Using PBE+D3(BJ) in VASP 6.6.1, we search for the strain along [1-100] under uniaxial stress at which TiSeS (P-3m1) has a uniaxial stress of -1.214 GPa, to within 0.200 GPa. Calculations are available only at -2, -1, +1 and +2 %.

A first run at +1 % returns 1.221 GPa. The value so far is too high. Since more stretching needs more tensile stress, the next run used -2 %, which gave -2.510 GPa. A straight line through the last two runs reaches the target at about -1.0 %. The nearest available setting, -1 %, gives -1.241 GPa. With this, the search for -1.214 GPa is complete after three runs.